The task is to find the pressure that brings the lattice parameter c of PF3 (P6_3) to 4.7718 Å, within 0.0200 Å. Each run is a calculation with rev-vdW-DF2 in Quantum ESPRESSO 7.5. Only the settings 0, 1, 2, 3 and 4 GPa can be computed. Values between them are not available.

A first calculation at 0 GPa yields 4.8472 Å.
The current value is too high. We recall that pressure usually shortens the lattice parameters. This points to 2 GPa as the next setting, and the calculation gives 4.6066 Å.
A linear estimate from the last two results points to about 0.6 GPa. We take the closest setting, 1 GPa, and obtain 4.7599 Å.
This lies within the tolerance of the target, so the search ends.